The aim here is to find the biaxial strain in the (100) plane for which H5C4SNO4 (P-1) has a volume per atom of 9.80 Å³, to within 0.01 Å³. Calculations were carried out with the unnamed code at the r2SCAN+D3(BJ) level. Runs are available at -1, 0, +1 and +2 % and at no other settings.

At -1 %, the calculated value is 9.76 Å³. The current value is too low. As stretching a crystal usually gives it more volume, the appropriate next setting is +1 %, and this yields 9.90 Å³. The last two values, joined by a straight line, point to about -0.4 %. Since 0 % is the closest available setting, it was used next and gives 9.83 Å³. The search ends without a setting inside the tolerance. The results for -1 % and 0 %, which are neighbours in the list of available settings, bracket the target of 9.80 Å³. The nearer result is that for 0 %, namely 9.83 Å³, and a straight line between the two would meet the target at about -0.4 %.